# Finding the pressure that gives ZnAu (CsCl type) the required Fermi velocity

This search finds the pressure that brings the Fermi velocity of ZnAu (CsCl type) to 14.979 ×10⁵ m/s, with a tolerance of 0.010 ×10⁵ m/s. All runs were done with r2SCAN+SOC in VASP 6.6.1. Keep in mind that the geometries come from an earlier relaxation with PBEsol. Keep in mind that the calculations are available at 0, 5, 10 and 15 GPa and at no other settings.

The first run, at 0 GPa, gives 14.904 ×10⁵ m/s.
We began at the edge of the range of settings, and the value fell short. The search can only continue on the remaining side, and the next candidate is 10 GPa, giving 15.044 ×10⁵ m/s.
A straight line through the last two runs reaches the target at about 5.4 GPa. The nearest available setting is 5 GPa, which gives 14.978 ×10⁵ m/s.
That result is close enough to the target, and the search ends.

All of the runs discussed so far are summarised below, in the order in which they were performed.

| pressure (GPa) | mean Fermi velocity (×10⁵ m/s) |
|---|---|
| 0 | 14.904 |
| 10 | 15.044 |
| 5 | 14.978 |